## A target Drude plasma energy among crystals that contain tantalum

Calculations with PBEsol in VASP are run on one candidate at a time to find which of 13 crystals that contain tantalum has a Drude plasma energy of 6.3 eV, within 0.1 eV. Earlier calculations give the Fermi velocity of each candidate, and these values are listed in the following table.

```
candidate  structure  mean Fermi velocity (×10⁵ m/s)
TiTaAl2         Cmmm                            4.40
TiTaAlRu        Pmmm                            3.85
TaCu2         P6/mmm                            5.24
TaAlCoCu        P4mm                            3.61
TaNbMo2         P2/m                            6.20
TaNbMo2         Imm2                            6.53
TaMoN           P3m1                            5.59
ZrTaC2        P4/mmm                            7.50
TaMo          P4/nmm                            7.15
Ta2PtRu       I4/mmm                            5.72
TaNbW2         F-43m                            7.15
TaVGe           P3m1                            3.11
TaAlPt2       P4/mmm                            4.58
```

In earlier results for crystals that contain tantalum, a higher Drude plasma energy mostly appears together with a higher Fermi velocity, and the search used this relation to decide which candidates to calculate. The search begins with TaNbW2, and the calculation gives 8.1 eV. The result is too high. A crystal with a lower Fermi velocity is chosen next, namely TaCu2, with 5.24 ×10⁵ m/s, and the calculation gives 4.8 eV. According to a linear estimate based on the last two results, a Fermi velocity of about 6.11 ×10⁵ m/s should meet the target. Of the remaining candidates, TaNbMo2 (P2/m) lies closest at 6.20 ×10⁵ m/s, and the calculation returns 7.8 eV. From a straight line through the previous two points, the target should correspond to a Fermi velocity of about 5.72 ×10⁵ m/s. The candidate nearest to this is Ta2PtRu, with 5.72 ×10⁵ m/s, which gives 6.3 eV. This crystal is therefore the one the search was looking for, found after four runs.